K2PtC2 (P-3m1): finding the biaxial strain in the (0001) plane that gives a target band gap

This study searches for the biaxial strain in the (0001) plane that brings the band gap of K2PtC2 (P-3m1) to 0.802 eV, to within 0.006 eV, using PBEsol calculations in VASP. Only the settings -2, -1, 0, +1 and +2 % were available for the runs.

We start at 0 %, where the calculation yields 0.861 eV.

The first value lies above the target, but with only one point the direction is unclear. A second run at −1 % gives 0.892 eV.

According to a straight line through the previous two runs, the target lies at about +1.9 %. At +2 %, the setting closest to this, the calculation gives 0.803 eV.

The value is close enough to the target, and the search ends after three runs.